Goal: a density of 8.342 g/cm³ for LiGa2Pd (Heusler), within 0.040 g/cm³, set by pressure. All runs are MS2 calculations in GPAW 26.7.0. Runs are possible only at 0, 5, 10 and 15 GPa.

At 10 GPa, the result is 8.070 g/cm³.

The value is too low. Since pressure raises the density, the next run uses 15 GPa, which gives 8.325 g/cm³.

The result lies within the tolerance, and no further runs are needed.